The aim is to find the biaxial strain in the (0001) plane for which Si2Ge3Sn (P3m1) has a mean nearest-neighbour distance of 2.4399 Å, to within 0.0010 Å. Calculations with PET-OMAD-S, carried out in UPET 0.3.1, serve this purpose. For this purpose, computations are limited to the values 0, +1, +2 and +3 %.

An initial calculation at +3 % yields 2.4469 Å. The result so far is too high. The relation that stretching a crystal usually moves its atoms apart determines the side on which the search continues, and the calculation at +1 % yields 2.4369 Å. Drawing a straight line through the two most recent runs gives an estimate of about +1.6 %. Of the available settings, +2 % lies nearest, and the run there gives 2.4419 Å. No available setting reproduces the target of 2.4399 Å within the tolerance. It lies between the results for the neighbouring settings +1 % and +2 %, of which +2 % comes closer, giving 2.4419 Å. A straight line through the two results reaches the target at approximately +1.6 %.